Which of 15 films that contain beryllium has an electron affinity of 3.134 eV, to within 0.100 eV? We calculate the electron affinity for one candidate at a time, using PBEsol in the unnamed code.

We start from what earlier calculations have already established, namely the mean nearest-neighbour distance of each candidate, given in the table that follows.

| candidate | crystal structure | film | mean nearest-neighbour distance (Å) |
|---|---|---|---|
| BeSnAs2(110) | I-42d | 11.9 Å | 2.325 |
| Be5Sn5Sb6As4(110) | – | 11 Å, As at the surface | 2.437 |
| Zn2BeSe2S(11-20) | P3m1 | 9.5 Å | 2.245 |
| Na2Be2O3(001) | P2_1/c | 9.8 Å | 1.779 |
| ZnBeTe2(110) | I-42d | 4.1 Å | 2.405 |
| Zn2BeTeSe2(11-20) | P3m1 | 8.0 Å | 2.319 |
| BeO(110) | P4_2/mnm | 8.2 Å | 1.573 |
| MgZnBeP2(11-20) | – | 8 Å, Be at the surface | 2.277 |
| MgBe2As2(11-20) | P-3m1 | 15.1 Å | 2.343 |
| Be5Sn5As4P6(110) | – | 10 Å, As at the surface | 2.247 |
| BeAg2SnS4(100) | I-4 | 11.3 Å | 2.213 |
| ZnBeS2(11-20) | R3m | 9.0 Å | 2.115 |
| BeCdHgSe3(11-20) | P3m1 | 4.1 Å | 2.361 |
| Be5Sn5Sb6P4(110) | – | 11 Å, P at the surface | 2.387 |
| Be4CdSe2S3(11-20) | R3m | 3.6 Å | 2.073 |

To guide the choice, we use what earlier results for films that contain beryllium show, namely that a larger mean nearest-neighbour distance usually comes with a larger electron affinity. First we calculate BeO(110) and obtain an electron affinity of 1.761 eV. That falls short, so we pick a candidate with a larger mean nearest-neighbour distance, namely Be4CdSe2S3(11-20) (2.073 Å), which yields 3.150 eV. With this result the search ends, since the crystal matches the target of 3.134 eV.